For TiO2 (Pbcn), the biaxial strain in the (100) plane is sought at which the density equals 4.374 g/cm³ within 0.005 g/cm³. All runs use Buckingham in LAMMPS. Calculations are available only at the following settings: -1.5, -0.75, 0, +0.75 and +1.5 %.

The first run, at 0 %, gives 4.419 g/cm³.
It is known that stretching a crystal usually lowers its density. With the current value too high, the next run uses +1.5 % and yields 4.372 g/cm³.
That result meets the target of 4.374 g/cm³ within the tolerance, so no further runs are needed.
By interpolation, the setting for exactly 4.374 g/cm³ is about +1.436 %.